The target is a volume per atom of 8.4 Å³ for LuH3O3 (P6_3), with a tolerance of 0.1 Å³. The biaxial strain in the (11-20) plane is varied between runs, each calculated with PET-MAD-S 1.6 in UPET. At settings other than -1.5, 0, +1.5 and +3 %, no runs could be done.

The calculation at 0 % serves as a starting point and gives 8.1 Å³. It is known that stretching a crystal usually gives it more volume. With the current value too low, the search therefore moves to +1.5 %, where the result is 8.2 Å³. The last step went in the right direction but not far enough. The next run is at +3 %, further along, and gives 8.4 Å³. The deviation from the target is now within the tolerance, and the search is concluded.